A worked search: formation energy across crystals that contain barium

Which of 15 crystals that contain barium has a formation energy of -3.4686 eV/atom, to within 0.1000 eV/atom? We calculate the formation energy for one candidate at a time, using r2SCAN in VASP 6.6.1. The table below lists the mean nearest-neighbour distance of each candidate, taken from earlier calculations.

<table>
<tr><th>candidate</th><th>structure</th><th>mean nearest-neighbour distance (Å)</th></tr>
<tr><td>BaMoS4</td><td>I4_1/a</td><td>2.364</td></tr>
<tr><td>BaMgAsF</td><td>P4/nmm</td><td>2.664</td></tr>
<tr><td>Ba4ZrHf2TiO12</td><td>P4/mmm</td><td>2.212</td></tr>
<tr><td>BaLaTiAlO6</td><td>F-43m</td><td>2.095</td></tr>
<tr><td>Ba2TaPO6</td><td>P4/mmm</td><td>2.159</td></tr>
<tr><td>BaPdS3</td><td>P6_3/mmc</td><td>2.587</td></tr>
<tr><td>BaAlSn</td><td>P-6m2</td><td>3.034</td></tr>
<tr><td>BaSrHfSnO6</td><td>F-43m</td><td>2.229</td></tr>
<tr><td>BaWO4</td><td>I4_1/a</td><td>1.952</td></tr>
<tr><td>Ba4Y2ScSbSe10</td><td>Cm</td><td>2.866</td></tr>
<tr><td>BaTiS3</td><td>P3m1</td><td>2.589</td></tr>
<tr><td>Ba2SrSi6N2O12</td><td>P3</td><td>1.766</td></tr>
<tr><td>BaBiO3</td><td>cubic perovskite</td><td>2.371</td></tr>
<tr><td>BaHfAl2O6</td><td>R32</td><td>1.991</td></tr>
<tr><td>Ba2Sr2Zr3HfO12</td><td>P-1</td><td>2.213</td></tr>
</table>

Earlier results for crystals that contain barium show that those with a larger mean nearest-neighbour distance mostly have a higher formation energy. We use this to guide our choice.

We start with BaSrHfSnO6, whose formation energy comes out as -3.1300 eV/atom. Since the value is too high, we look for a smaller mean nearest-neighbour distance. BaLaTiAlO6 has 2.095 Å, and its result is -3.5169 eV/atom. This is within the tolerance, so this crystal is the one we were looking for.